For NaBr (rock salt), the pressure was sought at which the elastic constant C12 equals 21 GPa to within 1 GPa, using UPET with PET-OMAD-S. The runs are restricted to the settings 0, 2, 4 and 6 GPa.

An initial calculation at 0 GPa resulted in 9 GPa.

A value that was too low was obtained with the first run, which used an extreme setting. Settings on one side only are left to be tried. 4 GPa was run next and yielded 14 GPa.

This moved towards the target without reaching it. Continuing in the same direction, 6 GPa gave 21 GPa.

This is within the tolerance of the target, and the search was ended after three runs.